### A wanted shear modulus among crystals that contain zirconium: work so far

Among 10 crystals that contain zirconium, I am looking for one with a shear modulus of 45 GPa, within 4 GPa. I calculate the shear modulus one candidate at a time with PET-OMat-S in UPET.

The table below gives the formation energy of each candidate, as known from earlier calculations.

```
candidate    structure  formation energy (eV/atom)
ZrPtGe2         Pmc2_1                       -0.51
ZrTi2Mo2N5        C2/m                       -1.17
Zr3HfCu2          P2/m                       -0.14
ZrTi2WN4         P-3m1                       -1.16
ZrVRuN3            P-6                       -0.41
Zr2Ti2Si3Ge         Pm                       -0.78
Zr2HfCN2          P3m1                       -1.57
ZrTa2N3            P-6                       -1.35
ZrHf2TiC2N2       P3m1                       -1.22
ZrTiC2          P6_3mc                       -0.36
```

Earlier results for crystals that contain zirconium show that those with a higher formation energy mostly have a lower shear modulus, and I used this to guide my choice.

1. Starting with ZrHf2TiC2N2, I get 130 GPa for the shear modulus.
2. Since the result is too high, I moved to ZrVRuN3, whose formation energy is higher at -0.41 eV/atom. The result is 73 GPa.
3. Above target, so the next candidate is Zr3HfCu2, with a higher formation energy of -0.14 eV/atom. It gives 44 GPa.

This is the crystal I was looking for, so the search ends after three runs.